This study searches 11 crystals that contain germanium for a band gap of 2.6 eV within 0.1 eV. Each candidate is evaluated in turn with TASK as implemented in GPAW 26.7.0. Prior to these calculations, all structures were relaxed using PBE.

For each candidate, the mean atomic mass is available in advance and is shown below.

```json
[
  {"candidate": "Ba2GeO4", "structure": "I4/mmm", "mean atomic mass (u)": 58.8},
  {"candidate": "Si5Ge5Sn2", "structure": "P3m1", "mean atomic mass (u)": 61.7},
  {"candidate": "GeSnO4", "structure": "Cmmm", "mean atomic mass (u)": 42.6},
  {"candidate": "Zn2SiGeP4", "structure": "I-4", "mean atomic mass (u)": 44.4},
  {"candidate": "GeO2", "structure": "rutile", "mean atomic mass (u)": 34.9},
  {"candidate": "Si14GePb", "structure": "P-42m", "mean atomic mass (u)": 42.1},
  {"candidate": "Si4Ge6SnPb", "structure": "C2", "mean atomic mass (u)": 72.8},
  {"candidate": "SiGe3", "structure": "P3m1", "mean atomic mass (u)": 61.5},
  {"candidate": "MgGeO3", "structure": "C2/c", "mean atomic mass (u)": 29.0},
  {"candidate": "Si2Ge3Sn", "structure": "Imm2", "mean atomic mass (u)": 65.5},
  {"candidate": "Ge4SeS7", "structure": "R3m", "mean atomic mass (u)": 49.5}
]
```

The choice of candidates is guided by the observation, from earlier results for crystals that contain germanium, that a higher mean atomic mass tends to coincide with a smaller band gap.

1. The initial calculation, for Zn2SiGeP4, returns a band gap of 1.7 eV.
2. With the value too low, a lower mean atomic mass is sought, and GeO2 (34.9 u) is selected. It returns 2.6 eV.

This crystal therefore meets the criterion of 2.6 eV, and the search concludes after two runs.